For Zr3W3C5 (Cm), the biaxial strain in the (001) plane that gives a strain normal to the plane of −0.787 %, within 0.200 %, is sought with PET-MAD-S 1.6 calculations in UPET 0.3.1. Runs can be made at -2, -1, +1 and +2 % and at no other settings.

A first calculation at +2 % yields −1.532 %. The current value is too low. As a crystal that is stretched in a plane usually gets thinner across it, the search steps to +1 % and obtains −0.764 %. That meets the target of −0.787 % within tolerance. The search stops here, after two runs. Interpolation between the runs gives about +1.03 % for exactly −0.787 %.